**Searching crystals that contain zinc for a wanted effective electron mass**

Among 11 crystals that contain zinc, the one with an effective electron mass of 0.186 mₑ is to be found, to within 0.020 mₑ. The candidates are calculated one at a time in Quantum ESPRESSO with LDA. Before these calculations, the crystal structures had been relaxed with PBE. Before the search is started, the known values of minimum direct gap for the candidates are listed, taken from earlier calculations.

| candidate | minimum direct gap (eV) |
|---|---|
| ZnBeCdS3 (P3m1) | 1.497 |
| ZnCdSeS (Pmm2) | 0.606 |
| ZnSO4 (F-43m) | 4.190 |
| MgZn2CdTe4 (Cm) | 0.874 |
| MgZnAl4O8 (F-43m) | 4.250 |
| Zn4TeSe3 (P-43m) | 0.705 |
| CaZnCdS3 (P3m1) | 1.282 |
| MgZn2CdO4 (P3m1) | 0.499 |
| MgZnCdS3 (P3m1) | 1.376 |
| ZnPbTeSe (R3m) | 1.321 |
| Cs2ZrZn3F12 (R-3m) | 3.600 |

From earlier results it is known that, for crystals that contain zinc, the effective electron mass is mostly larger when the minimum direct gap is larger. This rule, which is limited to crystals that contain zinc, is followed here.

The first candidate is ZnSO4, for which an effective electron mass of 0.513 mₑ is obtained.

This result is too high, so a crystal with a smaller minimum direct gap is chosen next: MgZnCdS3, whose minimum direct gap is 1.376 eV. It gives 0.153 mₑ.

If a straight line is drawn through the last two results, the target is expected at a minimum direct gap of about 1.634 eV. The closest candidate left is ZnBeCdS3 (1.497 eV), for which 0.181 mₑ is obtained.

This crystal is therefore the one that was looked for, and the search is complete.